At which share of As replaced by P does the formation energy of Ga7Sb3As4 (R3) reach -0.261 eV/atom, to within 0.001 eV/atom? Calculations with PBE in the unnamed code are used to find out. A run may be requested at 0, 25, 50, 75 and 100 %, but not at any other setting.

The search starts at 0 %. The result there is -0.250 eV/atom. With the first setting already at the limit of the range and its result too high, every remaining candidate lies on one side. Next in line is 25 %, with a result of -0.254 eV/atom. From the last two runs, a linear estimate places the target near 69 %. The run at 75 %, the nearest available, yields -0.265 eV/atom. Drawing a straight line through the last two results, we expect the target at about 57 %. The nearest setting we can use is 50 %. It gives -0.259 eV/atom. The target of -0.261 eV/atom lies between the results for 50 % and 75 %, which are neighbouring settings, yet neither result falls within the tolerance. The closer of the two is 50 %, with -0.259 eV/atom. A straight line between the two results reaches the target at about 58 %.